Finding the pressure at which MgAgAuSn (F-43m) reaches a target mean nearest-neighbour distance

At which pressure does the mean nearest-neighbour distance of MgAgAuSn (F-43m) reach 2.949 Å, within 0.003 Å? We answer this with PBE calculations in SIESTA. The available runs cover 0, 1.5, 3 and 4.5 GPa, and no other settings.

Our first run is at 0 GPa. The result is 2.968 Å. The current value is too high. We know that pressure usually brings the atoms closer together. That points to 3 GPa as the next setting, and it gives 2.931 Å.

The linear estimate from the last two runs is about 1.5 GPa. Of the available settings, 1.5 GPa is nearest. It gives 2.950 Å. The result is within the tolerance, and the search is finished after three runs.